This section locates, by PBE calculations in VASP, the thickness of a film with (010) faces for which the density of states near the Fermi level of FeNiB2 (Amm2) equals 0.527 states/eV per atom within 0.010 states/eV per atom. Calculations are available only at 4.4, 5.8, 7.3 and 8.7 Å.

We begin at 5.8 Å, which gives 0.637 states/eV per atom. This is above the target, and a single run does not show which way to move, so a second run is made at 4.4 Å. It gives 0.753 states/eV per atom. The direction of the last step was wrong. The run at 7.3 Å, on the opposite side, yields 0.552 states/eV per atom. The last step went the right way, yet not far enough. A further run at 8.7 Å gives 0.520 states/eV per atom. This value falls within the tolerance, and no further runs are needed.